The aim is to find, among 15 tungsten-doped crystals, a crystal whose gap between filled and empty levels is 3.1 eV to within 0.1 eV. Candidates are calculated one after another using r2SCAN in the unnamed plane-wave code. Earlier calculations provide the distance to the site's neighbours for every candidate, as given in the following table.

| candidate | crystal structure | defect | mean distance to neighbours (Å) |
|---|---|---|---|
| TaAlO4 | Pbcn | W-doped, cell of 48 atoms | 1.99 |
| HfO2 | P4_2/nmc | W-doped, cell of 48 atoms | 2.02 |
| GaCuSe2 | I-42d | W-doped, cell of 32 atoms | 2.43 |
| Nb2Cu3O8 | P-1 | W-doped, cell of 26 atoms | 1.95 |
| KNbO3 | Amm2 | W-doped, cell of 30 atoms | 1.94 |
| TiO2 | Pnma | W-doped, cell of 24 atoms | 1.98 |
| Cu2ZnSnS4 | I-4 | W-doped, cell of 32 atoms | 2.32 |
| Sr2ZnMoO6 | I4/m | W-doped, cell of 40 atoms | 1.92 |
| TaTe4 | P4/mcc | W-doped, cell of 40 atoms | 2.85 |
| MoPbO4 | I4_1/a | W-doped, cell of 24 atoms | 1.79 |
| BaMoO4 | I4_1/a | W-doped, cell of 24 atoms | 1.78 |
| CdS | wurtzite | W-doped, cell of 36 atoms | 2.34 |
| SiN2 | Pa-3 | W-doped, cell of 48 atoms | 2.04 |
| AgMo2BiO8 | I-4 | W-doped, cell of 24 atoms | 1.79 |
| HfSiO4 | I4_1/amd | W-doped, cell of 48 atoms | 1.87 |

Previous calculations on tungsten-doped crystals show that a smaller gap between filled and empty levels is mostly found together with a larger distance to the site's neighbours. The next candidate is chosen with this in mind.

The first result, for W-doped TiO2, is 0.0 eV. The result is too low, so a crystal with a smaller distance to the site's neighbours is taken next: W-doped BaMoO4, with a distance to the site's neighbours of 1.78 Å. It gives 4.6 eV. From the last two results, a straight line indicates a distance to the site's neighbours of roughly 1.85 Å. W-doped HfSiO4, whose distance to the site's neighbours of 1.87 Å is nearest among those left, gives 1.3 eV. The last value being too low, W-doped MoPbO4 follows, with a smaller distance to the site's neighbours of 1.79 Å. It returns 3.0 eV. Since the value is sufficiently close to the target of 3.1 eV, this is the crystal that was being looked for. The search required four runs.